We searched for the shear strain between [11-20] and [1-100] that brings the mean nearest-neighbour distance of B2PN (P3m1) to 1.6922 Å within 0.0009 Å, using GFN1-xTB in tblite 0.8.0. Runs are available only at 0, +1.8, +3.6 and +5.4 %.

The first run, at 0 %, gives 1.7041 Å.

With the first run at an extreme setting and its value too high, the search can only continue to one side. +1.8 % gives 1.6980 Å.

A linear estimate from the last two runs puts the target at about +3.5 %, so we run the closest setting, +3.6 %, and get 1.6919 Å.

That is within tolerance, so no further run is needed. The search took three runs.